Finding the biaxial strain in the (001) plane at which Sn (diamond) reaches a target density

For Sn (diamond), the aim is to find the biaxial strain in the (001) plane at which the density comes to 5.47 g/cm³, within 0.01 g/cm³, using PBE+D3(BJ) calculations in CP2K. Only the settings -1, -0.5, 0, +0.5 and +1 % were available for the runs.

First, 0 % is tried, giving 5.50 g/cm³.

It is known that stretching a crystal usually lowers its density. With the present value too high, the next run therefore uses +0.5 %, which yields 5.47 g/cm³.

With this value inside the tolerance, the search is complete after two runs.